**In5As4P (R3m): finding the shear strain between [11-20] and [1-100] that gives the wanted mean nearest-neighbour distance**

At which shear strain between [11-20] and [1-100] does the mean nearest-neighbour distance of In5As4P (R3m) reach 2.599 Å, within 0.001 Å? I answered this with PET-OMAD-S calculations in UPET. I have 0, +1.12, +2.25 and +3.38 % to choose from when setting up runs, and nothing in between.

The first run, at 0 %, gives 2.608 Å. The next run uses +2.25 % and gives 2.602 Å. I chose it because the first run, made at the extreme setting, gave a result that was too high, so only settings on one side were left. Drawing a straight line through the last two results puts the target near +3.4 %. So next is +3.38 %, giving 2.599 Å. That is close enough to 2.599 Å, so I ended the search here.